I search for the biaxial strain in the (0001) plane at which the volume per atom of AlInCdO4 (R3m) comes to 12.099 Å³, accepting a deviation of 0.010 Å³. Each run is an LDA calculation in CP2K. For the calculations, I am limited to -0.75, 0, +0.75 and +1.5 %.

A first run at +1.5 % yields 12.197 Å³.

So far the value is too high. From physics, stretching a crystal usually gives it more volume. I therefore continue with +0.75 %, and the result is 12.100 Å³.

With this I have met the target of 12.099 Å³ after two runs.